We want the biaxial strain in the (010) plane at which Sc4InN5 (Immm) has a strain normal to the plane of 0.49 %, give or take 0.09 %. I used PET-MAD-S 1.6 in UPET 0.3.1 to find it. At the moment the only settings I can compute are -1.6, -0.8, +0.8 and +1.6 %.

Starting at −1.6 %, I got 0.97 %. The current value is too high. The relevant fact here is that a crystal that is stretched in a plane usually gets thinner across it. Following it, the next setting is −0.8 %. That run gives 0.47 %. That is within the tolerance, so the search stops here. By interpolation between the runs, 0.49 % falls at about −0.832 %.